## Work function across films that contain arsenic: looking for a match

I want to find which of 12 films that contain arsenic has a work function of 3.61 eV, within 0.05 eV. I calculate the work function for one candidate at a time with PBEsol in SIESTA. The mean nearest-neighbour distance for every candidate is known from previous runs. Here they are:

| candidate | crystal structure | film | mean nearest-neighbour distance (Å) |
|---|---|---|---|
| KFe2As2(101) | I4/mmm | 7.1 Å | 2.5111 |
| In2BAsP2(100) | I-4m2 | 5.7 Å | 2.3098 |
| CaCo2SiAs(101) | – | 7 Å, Si at the surface | 2.3263 |
| NiAs(11-20) | – | 7 Å, Ni at the surface | 2.3368 |
| BaRh2As2(101) | I4/mmm | 7.7 Å | 2.5811 |
| CuAsS(001) | Pnma | 10.9 Å | 2.2394 |
| HfGaNi2As(100) | I4mm | 3.8 Å | 2.3144 |
| Li4NiPdAs4(100) | C2/m | 6.3 Å | 2.5294 |
| CoNiAs2(11-20) | P-3m1 | 5.4 Å | 2.2875 |
| NiAs2(001) | Pnnm | 7.1 Å | 2.2757 |
| SrRu2As2(100) | I4/mmm | 6.3 Å | 2.5713 |
| RuAsN(100) | Pmn2_1 | 4.2 Å | 1.9274 |

Earlier results for films that contain arsenic show that those with a larger mean nearest-neighbour distance mostly have a smaller work function. I use this to choose the next candidate. The first candidate is KFe2As2(101), and its work function comes out as 3.77 eV. Above target. Next candidate: SrRu2As2(100), mean nearest-neighbour distance 2.5713 Å, which is larger. It gives 3.63 eV. Good enough: this crystal meets the target, and it took two runs.